Pressure needed to reach a target lattice parameter a in TaVS5 (I4mm)

At which pressure does the lattice parameter a of TaVS5 (I4mm) reach 6.320 Å, within 0.001 Å? This is answered here by calculations with PBE in VASP. Calculations are available only at the following settings: 0, 0.5, 1 and 1.5 GPa.

We begin at 0.5 GPa, where the calculation gives 6.313 Å.

The value so far is too low. Since pressure usually shortens the lattice parameters, the next setting to try is 0 GPa, which gives 6.320 Å.

That result is close enough to the target of 6.320 Å, and no further runs are needed.